# Strain along [110] under uniaxial stress needed for a given volume per atom of GaBN2 (P-4m2)

For GaBN2 (P-4m2), the strain along [110] under uniaxial stress is adjusted until the volume per atom comes to 8.448 Å³, within 0.008 Å³. The volume per atom is calculated with r2SCAN in VASP. Runs are available only at -1, 0, +1 and +2 %.

The first setting is 0 %. It gives 8.427 Å³. So far the result is too low. Because stretching a crystal usually gives it more volume, the search moved to +2 %. That run gave 8.505 Å³.

A straight line through the last two results meets the target near +0.5 %. The run at +1 % gives 8.465 Å³. No setting meets the target of 8.448 Å³. The two neighbouring settings 0 % and +1 % give results on either side of it. Both miss the tolerance. The best available setting is +1 %, which gives 8.465 Å³. Linear interpolation puts the target near +0.6 %.